Which of the crystals of space group C2 came closest to the wanted formation energy

Which of 16 crystals of space group C2 had a formation energy of -2.131 eV/atom, within 0.100 eV/atom? To find out, we calculated the formation energy of one candidate at a time, using r2SCAN in VASP 6.6.1.

The following table shows the mean nearest-neighbour distance for each candidate, taken from earlier calculations.

| candidate | mean nearest-neighbour distance (Å) |
|---|---|
| Sc2In2Sb3F3 | 2.42 |
| RuMo | 2.63 |
| Li4ZrTiO6 | 2.01 |
| MgZn3C4N8 | 1.42 |
| AlGa5Sb4As2 | 2.54 |
| Ti3TaSi4Ge4 | 2.55 |
| TaNb3N4 | 2.22 |
| ZnCd6Hg3Te8Se2 | 2.74 |
| SiO2 | 1.61 |
| CaAlInTe2S2 | 2.46 |
| GeSeS | 2.46 |
| Al3GaIn6P10 | 2.46 |
| Cd4GeSn3As8 | 2.57 |
| Ti2WSi5Ge | 2.54 |
| Ti2TaNbV2N6 | 2.09 |
| SiSn3O8 | 1.89 |

From earlier results we knew that, for crystals of space group C2, the formation energy mostly rose with the mean nearest-neighbour distance. So when we needed a higher formation energy, we looked at candidates with a larger mean nearest-neighbour distance. The search started with Ti3TaSi4Ge4. The calculation gave -0.418 eV/atom. Since the value was too high, the next candidate needed a smaller mean nearest-neighbour distance. We took SiSn3O8 (1.89 Å), which gave -1.990 eV/atom. We were above the target. Following the rule of thumb, we tried SiO2, whose mean nearest-neighbour distance of 1.61 Å is smaller. The result was -2.990 eV/atom. The results and the rule behind the search told us that the wanted crystal should have a mean nearest-neighbour distance between 1.61 Å and 1.89 Å. Since no candidate we had not yet tried lay in that range, we stopped there. Of the crystals we computed, SiSn3O8 came closest, with a value of -1.990 eV/atom.